Objective: the strain along [010] under uniaxial stress at which Mg3Zn3Al4N8 (C2) has a volume per atom of 11.158 Å³, to within 0.004 Å³. Method: PBEsol as implemented in VASP 6.6.1. Calculations are available only at the following settings: -3, -1.5, 0, +1.5 and +3 %.

Starting at 0 %, the calculation returns 11.181 Å³.

It is known that stretching a crystal usually gives it more volume. As the value so far is too high, the search moves to −1.5 %, which gives 11.159 Å³.

This lies within the tolerance, and the search ends.